At what biaxial strain in the (0001) plane does the band gap of PbSb2O6 (P-31m) come to 1.639 eV within 0.040 eV? I determined this with LDA calculations in CP2K. The available runs cover -4.5, -3, -1.5 and 0 % and nothing in between.

My first calculation is at 0 %. It gives 1.555 eV.

My first run used a setting at one end of the available range, and the value came out too low. That left only the settings on one side. I ran -1.5 % next, and it gave 1.738 eV. This search has no successful setting. Between the neighbouring settings -1.5 % and 0 % the result passes the target of 1.639 eV, but neither run lands within the tolerance. I record 0 %, at 1.555 eV, as the closest. A straight line between the two results crosses the target at about -0.7 %.